Take ZnPbS2 (R-3m). We change its biaxial strain in the (0001) plane until the band gap is 0.71 eV, within 0.05 eV. The calculations are rev-vdW-DF2, done in Quantum ESPRESSO. The catch is that runs exist for -4.5, -3, -1.5 and 0 % and for nothing in between.

First try: 0 %. That gives 0.00 eV. At the extreme setting used first, the computed value is too low. The remaining settings lie on a single side, and -1.5 % is taken next. It gives 0.20 eV. From a straight line through the last two runs, the target sits at roughly -5.3 %. Running at -4.5 %, the closest option, gives 0.83 eV. The target lies between the results at -4.5 % and -1.5 %. So we try -3 %, which is in between. It gives 0.56 eV. The search ends without a match. The results for -4.5 % and -3 % lie on either side of 0.71 eV. These settings are neighbours, and neither is within the tolerance. -4.5 % is closest, with 0.83 eV. Between them, a straight line crosses the target at about -3.8 %.